### Screening crystals of space group P4/mmm for one particular transverse speed of sound

The task is to find, among 12 crystals of space group P4/mmm, one with a transverse speed of sound of 4.328 km/s, give or take 0.100 km/s. Each candidate is calculated in turn with MACE-MPA-0 in MACE. For each candidate, the mean nearest-neighbour distance comes from earlier calculations. They are listed below.

| candidate | mean nearest-neighbour distance (Å) |
|---|---|
| ZnCdO2 | 2.29 |
| K2TaSbO6 | 2.18 |
| CsPbBr2Cl | 3.18 |
| CoRu2W | 2.66 |
| TiTaC2 | 2.19 |
| Ba2ZnHgO4 | 2.20 |
| HfTaGe2 | 2.65 |
| Sr3Ti2NbO9 | 2.14 |
| NbRu | 2.76 |
| YSc2AlN4 | 2.12 |
| BaSnSeO2 | 2.47 |
| Sr2HfRuO6 | 2.19 |

For crystals of space group P4/mmm, the mean nearest-neighbour distance and the transverse speed of sound tend to move in opposite directions. Earlier results show that a larger mean nearest-neighbour distance mostly means a lower transverse speed of sound. The search follows that hint.

The first calculation is for CsPbBr2Cl. It yields 1.410 km/s. The result is too low. The next pick is BaSnSeO2, with a smaller mean nearest-neighbour distance of 2.47 Å. It returns 2.680 km/s. This is below the target. A candidate with a smaller mean nearest-neighbour distance should help, and YSc2AlN4 has one, at 2.12 Å. Its result is 5.186 km/s. The last two results define a straight line. It reaches the target at a mean nearest-neighbour distance of roughly 2.24 Å. Ba2ZnHgO4, at 2.20 Å, is the nearest candidate left, and it gives 1.918 km/s. A straight line through the last two results puts the target at a mean nearest-neighbour distance of about 2.14 Å. Of the candidates left, Sr3Ti2NbO9 comes nearest, at 2.14 Å. It gives 4.316 km/s. It lies within the tolerance, so this is the crystal that was sought. The search took five runs.